## Locating a crystal of required formation energy among crystals that contain calcium

A crystal is sought among 12 crystals that contain calcium whose formation energy lies within 0.10 eV/atom of -0.91 eV/atom. The candidates are calculated in turn with PBEsol, run in VASP 6.6.1. The table below gives the volume per atom of every candidate, taken from earlier calculations.

```
candidate	structure	volume per atom (Å³)
Ca4Li5Al3	P2/m	23.21
CaMnSi	P4/nmm	19.14
CaPd2P2	I4/mmm	16.30
Ca3CS	Pm-3m	22.80
CaSc2ZrO6	R32	12.16
CaOs4Sb12	Im-3	23.79
Ca6SiGeO2	Imm2	20.43
CaBe2As2	P-3m1	17.31
Ca2AgIO6	Fm-3m	13.59
Ca4Cl5F3	P-43m	20.55
CaMnBi2	I4/mmm	26.07
Ca3P2	P-3m1	25.30
```

Among crystals that contain calcium, earlier results show a common trend: the larger the volume per atom, the higher the formation energy, in most cases. This trend directs the search. The calculation for CaMnSi, the first candidate, gives a formation energy of -0.38 eV/atom. The last value is too high. Choosing a smaller volume per atom leads to CaBe2As2, with a volume per atom of 17.31 Å³, which gives -0.63 eV/atom. A straight line through the last two results puts the target at a volume per atom of about 15.26 Å³. Of the remaining candidates, CaPd2P2 comes nearest (16.30 Å³) and gives -0.92 eV/atom. The search ends here after three runs: this crystal meets the target.